At which biaxial strain in the (001) plane does the minimum direct gap of MgS (rock salt) reach 3.92 eV, within 0.03 eV? PBEsol calculations in FLEUR answer this. The entries for this crystal cover -3, -1.5, 0, +1.5 and +3 % and no other settings.

A first calculation at 0 % yields 3.71 eV. The value is below the target. With one point the direction is unknown, so the next run is at -1.5 %, giving 3.82 eV. By linear estimate from the last two runs, the target lies near -2.9 %. The run at -3 %, the closest setting available, gives 3.94 eV. This value is close enough to 3.92 eV, so no further runs are needed. Total: three runs.